The aim here is to find the biaxial strain in its plane for which SnO (single layer) has a minimum direct gap of 2.726 eV, to within 0.005 eV. Calculations were carried out with GPAW at the LDA level. Runs are available at -1, -0.5, 0, +0.5 and +1 % and at no other settings.

At 0 %, the calculated value is 2.812 eV. This is too high, and since a single run does not indicate which direction to take, a second run was performed at +0.5 %. It gives 2.814 eV. The previous step increased the deviation from the target. The next setting, −0.5 %, lies on the opposite side and gives 2.773 eV. As the value moved towards the target without reaching it, we went on to −1 %, where the result is 2.728 eV. With the target of 2.726 eV now matched within the tolerance, the search ends after four runs.